This memo describes a search for the pressure at which InAlSb2 (P-4m2) has a lattice parameter a of 4.386 Å, with a tolerance of 0.009 Å. The calculations use r2SCAN in GPAW. Only the following settings can be evaluated: 0, 2, 4 and 8 GPa.

The first run, at 0 GPa, gives 4.487 Å.

The value so far is too high. Since pressure usually shortens the lattice parameters, the next run uses 4 GPa, which gives 4.389 Å. The result is close enough to the target, and the search stops after two runs.